Among 14 point defects in crystals that contain phosphorus, the aim was to find one with a change in volume per atom of 1.59 %, within 0.10 %. Each candidate was calculated separately with MACE-MPA-0 in MACE.

The table below lists the distance to the site's neighbours of each candidate, taken from earlier calculations.

```
candidate      crystal structure                                                             defect  mean distance to neighbours (Å)
Ga2In6As7P                    Pm                                         Si-doped, cell of 32 atoms                           2.4430
NbP                    NiAs type                                                            12.5% O                           2.5936
Y3BePS4                    P-43m                                         Si-doped, cell of 36 atoms                           3.0323
InP3                        R-3m                                                           4.17% As                           2.3538
Al4Ga2Sb3As2P                 Pm                                         Sn-doped, cell of 24 atoms                           2.7004
CaZn2P2                    P-3m1                                         Te-doped, cell of 30 atoms                           2.7868
PtSn3P2                       P1                                                             25% Ge                           2.6242
FeMoSbP                       Pm                                                              25% W                           2.6987
Al4Ga4As3P5                   Cm                                         Sn-doped, cell of 32 atoms                           2.5937
Li4Zn4As3P                 P-43m                                                           6.25% Ga                           2.5513
LuPO4                   I4_1/amd                                         Ti-doped, cell of 36 atoms                           2.2014
AlP                         Imm2  As-doped, −1% biaxial strain in the (110) plane, cell of 32 atoms                           2.4289
AlIn3Sb2P2                    Cm                                         Ga-doped, cell of 32 atoms                           2.5636
Mg2InPN4                  Pmn2_1                                         Ge-doped, cell of 64 atoms                           1.9458
```

The choice was guided by earlier results for point defects in crystals that contain phosphorus, in which a larger distance to the site's neighbours was mostly found together with a larger change in volume per atom.

The search began with Li4Zn4As3P with 6.25% Ga. Its change in volume per atom came out as 0.03 %. This was too low, so a crystal with a larger distance to the site's neighbours was chosen next: Te-doped CaZn2P2, whose distance to the site's neighbours was 2.7868 Å. It gave 2.85 %. A straight line through the last two results put the target at a distance to the site's neighbours of about 2.6816 Å. Of the remaining candidates, FeMoSbP with 25% W came closest, with 2.6987 Å, and it gave 0.07 %. From a straight line through the last two results, the target corresponded to a distance to the site's neighbours of about 2.7469 Å. Among the candidates left, Sn-doped Al4Ga2Sb3As2P was nearest at 2.7004 Å. Its result was 1.78 %. After four runs, the search ended without a match. Based on the results so far and the rule that guided the search, the wanted crystal should have had a distance to the site's neighbours between 2.6987 Å and 2.7004 Å, but none of the untried candidates fell in that range. The closest result was that of Sn-doped Al4Ga2Sb3As2P, at 1.78 %.